The question is at which biaxial strain in the (0001) plane the volume per atom of Ge4PbTe2Se3 (R3m) reaches 28.502 Å³, within 0.040 Å³. We answer it with optB88-vdW calculations in CP2K 2026.2. The settings we can actually compute are -1.2, 0, +1.2 and +2.4 %, and no others.

Run one, at 0 %: 27.966 Å³. The value so far is too low. Since stretching a crystal usually gives it more volume, the next setting to try is +2.4 %, and it gives 28.506 Å³. This is close enough to 28.502 Å³, within the tolerance. The search ends after two runs.